For TaNbAl6 (P4/mmm), I searched for the share of Al replaced by Zn that gives a distance to the site's neighbours of 2.803 Å within 0.001 Å, using PET-MAD-S 1.6 in UPET 0.3.1. Only 0, 4.17, 8.33 and 16.67 % can be run, and nothing in between.

First run, at 16.67 %: 2.796 Å. Too low at the extreme setting means the remaining settings are all on one side. The next run uses 4.17 % and returns 2.806 Å.

A straight-line estimate through the last two runs gives about 7.9 %. Running the nearest setting, 8.33 %, yields 2.803 Å. This meets the target within the tolerance. Total: three runs.